## Matching a wanted mean nearest-neighbour distance within a set of crystals that contain oxygen

This brief records a search among 10 crystals that contain oxygen for a mean nearest-neighbour distance of 2.108 Å (tolerance 0.020 Å). Each candidate is calculated in turn with VASP at the r2SCAN level.

For all candidates, the mean atomic mass is available in advance, as follows.

```
candidate           mean atomic mass (u)
RbO (zinc blende)                     51
BaAl2SnO6 (I-42m)                     41
Sr3Ni2O5 (Immm)                       46
ScNbSiGeO8 (I-4m2)                    31
LaLuAl2O6 (P4/mmm)                    46
HfTi2Pb3O9 (Cmmm)                     69
BaCaHf2O6 (I-42m)                     63
NaBiO3 (C2/m)                         56
Mg2Zn2SiGeO8 (Cm)                     29
SiO2 (P6_322)                         20
```

The selection is guided by a trend seen in earlier results for crystals that contain oxygen: those with a higher mean atomic mass tend to have a larger mean nearest-neighbour distance.

1. The first result, for SiO2, is 1.607 Å.
2. The last value being too low, Sr3Ni2O5 follows, with a higher mean atomic mass of 46 u. It returns 2.100 Å.

This is the crystal that was sought, and the search ends here.